### Crystals of four elements: looking for a chosen density

I look for a density of 7.6 g/cm³, within 0.3 g/cm³, among 12 crystals of four elements. The calculations are done with PBE in Quantum ESPRESSO 7.5, one crystal at a time.

The following table gives the mean atomic mass of the candidates, which is known beforehand.

| candidate | mean atomic mass (u) |
|---|---|
| CaZrAl2O6 (P4/mmm) | 28.1 |
| NaMn7O7F (P3m1) | 33.7 |
| Ti3VSi4Ge4 (Imm2) | 49.8 |
| Sr2HfTaO6 (P4/mmm) | 63.1 |
| InAgAuPd3 (P3m1) | 123.2 |
| Fe3Co2NiSn6 (Cmmm) | 88.0 |
| Cr4AlCuS8 (F-43m) | 39.6 |
| Na2H2NCl (Pm) | 16.2 |
| YAl2InN4 (P3m1) | 39.2 |
| MgCd2GeO4 (Amm2) | 48.2 |
| ZrWMo2N4 (P-3m1) | 65.4 |
| NaLiNb2O6 (R32) | 31.2 |

Among crystals of four elements, a higher mean atomic mass has mostly gone with a higher density in earlier results, so I let that steer the search.

The first candidate is NaLiNb2O6. It gives 4.5 g/cm³. Too low, then. I move to Sr2HfTaO6, whose mean atomic mass is higher at 63.1 u, and get 7.6 g/cm³. This is close enough to the target of 7.6 g/cm³, so I stop here with this crystal after two runs.